**Finding the share of Sn replaced by Ge that gives Si3Sn3N8 (Pm) a chosen volume per atom**

I want to find the share of Sn replaced by Ge at which Si3Sn3N8 (Pm) has a volume per atom of 13.058 Å³, within 0.090 Å³. For this I use LDA in SIESTA. Runs are possible at 0, 33.3, 66.7 and 100 %, and at no other settings.

The first run, at 100 %, gives 11.289 Å³.

Since the first run sat at the edge of the range and fell short, I can only move in one direction. I take 66.7 % and obtain 11.754 Å³.

The value moved towards the target without reaching it, so I go further, to 33.3 %. It gives 12.354 Å³.

Right direction, too small a step. Moving on to 0 %, I find 13.019 Å³.

That meets the target 13.058 Å³ within the tolerance, and I stop.

Here I summarise all of the runs above, keeping the order in which I made them.

| share replaced (%) | volume per atom (Å³) |
|---|---|
| 100 | 11.289 |
| 66.7 | 11.754 |
| 33.3 | 12.354 |
| 0 | 13.019 |